At which biaxial strain in the (100) plane does the minimum direct gap of AlGaIn2N4 (Cm) reach 0.766 eV, within 0.008 eV? This section answers the question with PBEsol calculations in VASP. Calculations are available only at -1, -0.5, 0, +0.5 and +1 %.

A first calculation at 0 % yields 0.821 eV. The result lies above the target. To find out which way to move, a second run is made at +1 %, giving 0.744 eV. From a linear estimate through the last two points, the target lies at about +0.71 %. The next run therefore uses +0.5 % and gives 0.783 eV. Between +0.5 % and +1 % no further setting is available, and neither of their results lies within the tolerance of the target value. The target, 0.766 eV, would be reached at about +0.72 % on a straight line between them. The closest result is that of +0.5 %, 0.783 eV.